**Progress on finding the strain along [111] under uniaxial stress that gives AlAs (zinc blende) the wanted volume per atom**

Using r2SCAN+D4 in VASP, we searched for the strain along [111] under uniaxial stress that brings the volume per atom of AlAs (zinc blende) to 22.38 Å³, with a tolerance of 0.02 Å³. Only the settings -3, -2, -1 and 0 % were available for runs, and no values between them have been computed.

The first run, at 0 %, gave 22.64 Å³. The value obtained so far was too high, and since stretching a crystal usually gives it more volume, the search moved to −1 %, which gave 22.51 Å³.

Drawing a straight line through the two most recent results puts the target near −2.0 %. We therefore chose −2 %, which is as close as the settings allow, and found 22.37 Å³. Since this is within the tolerance, the search was complete.